## Search among crystals of four elements for a target band gap

This search covers 10 crystals of four elements. The target is a band gap of 1.39 eV, within 0.09 eV, calculated with PW91 in GPAW 26.7.0 for one candidate at a time. Before these calculations, the structures were relaxed with PBEsol, which is not the method used here.

The table below gives the known mean atomic mass of every candidate.

| candidate | structure | mean atomic mass (u) |
|---|---|---|
| TaNbAg2O6 | R-3 | 58.56 |
| Au2SnBi2Sb | Pmm2 | 175.39 |
| AlGaSbAs | R3m | 73.35 |
| In6Sb2AsP3 | Cm | 91.69 |
| MgGaInO4 | R3m | 38.98 |
| Zn2Be2Te3S | Cm | 70.46 |
| Al2SiGeO7 | Cm | 24.24 |
| HfWCN | P3m1 | 97.09 |
| Na2PClO8 | P3 | 20.03 |
| BaTi2PbO6 | P4mm | 53.63 |

Earlier results for crystals of four elements show that those with a higher mean atomic mass mostly have a smaller band gap. This guides the choice of candidates.

The calculation for Al2SiGeO7, the first candidate, gives a band gap of 3.75 eV. As the value is above the target, HfWCN is tried next, having a higher mean atomic mass (97.09 u). It yields 0.00 eV. A straight line through the last two results puts the target at a mean atomic mass of about 70.09 u. Of the candidates left, Zn2Be2Te3S comes nearest (70.46 u), and it gives 1.33 eV. With the target at 1.39 eV, this result is close enough, and the search concludes with this crystal.